**Finding a crystal with a given band gap among crystals that contain magnesium**

PBEsol calculations in Quantum ESPRESSO, done one candidate at a time, are used to find which of 9 crystals that contain magnesium has a band gap within 0.05 eV of 1.39 eV. Earlier calculations provide the formation energy of all candidates, listed here.

```
candidate,structure,formation energy (eV/atom)
Mg6CdO7,I4/mmm,-2.48
Mg3Hg2SeS4,R3m,-0.90
MgZn4CdO6,P3m1,-1.57
MgZn5O6,P31m,-1.68
Mg2Cd4HgSe7,R3m,-0.69
Mg3ZnCd2O6,P1,-1.89
Mg5TeSe2S2,R3m,-1.19
MgZnSe2,Pca2_1,-0.93
MgPbSeC,R3m,0.60
```

We can use a trend from earlier results for crystals that contain magnesium: those with a higher formation energy mostly show a smaller band gap.

The first candidate is Mg3ZnCd2O6, and its band gap comes out as 1.27 eV.

This is too low, so we move to a crystal with a lower formation energy: Mg6CdO7, with -2.48 eV/atom. It gives 1.39 eV.

That is within the tolerance, so the search ends with this crystal.